**Step by step: choosing the biaxial strain in the (001) plane for a wanted mean nearest-neighbour distance in K2Se (antifluorite)**

Suppose we need the mean nearest-neighbour distance of K2Se (antifluorite) to be 3.38 Å, to within 0.01 Å. At which biaxial strain in the (001) plane does that happen? Calculations with SevenNet-0 in SevenNet can tell us. For this question, the allowed settings are -1.5, 0, +1.5 and +3 %. A run at any other setting is not possible.

Our first try is at +3 %, and it gives 3.40 Å. So far the value is too high. Since stretching a crystal usually moves its atoms apart, the next setting should lie on the side this points to, so we try 0 %. It gives 3.36 Å. Using a straight line through the two latest results, the estimate is about +1.5 %. The closest setting we can use is +1.5 %, and it yields 3.38 Å. We are now within the tolerance, which ends the search after three runs.